Target: a mean nearest-neighbour distance of 2.7009 Å for CaCdCl4 (single layer), within 0.0010 Å. The strain along the line at right angles to a shortest lattice vector under uniaxial stress is varied. Runs use PBE in GPAW. Runs are available only at -3, -1.5, 0, +1.5 and +3 %.

At −1.5 %, the first run gives 2.6829 Å. Current value: too low. It is known that stretching a crystal usually moves its atoms apart. That points to +1.5 %, which gives 2.6966 Å.

A straight line through the two latest runs meets the target at about +2.4 %. At +3 %, the nearest setting, the run gives 2.7010 Å. This is within the tolerance. The search ends.